For LuYAl2O6 (P-3m1), we search for the biaxial strain in the (0001) plane that brings the density to 5.80 g/cm³, allowing a deviation of 0.01 g/cm³. All runs use MACE-MPA-0 in MACE. Only the following settings are available for runs: -1, 0, +1 and +2 %.

Starting at 0 %, we find 5.86 g/cm³. Because stretching a crystal usually lowers its density, a result that is too high points toward +2 %. Running at +2 %, we obtain 5.75 g/cm³. If the value changes linearly, the target lies at about +1.1 %. So we take +1 %, the nearest setting, and find 5.80 g/cm³. This result is close enough to the target of 5.80 g/cm³, and we stop here after three runs.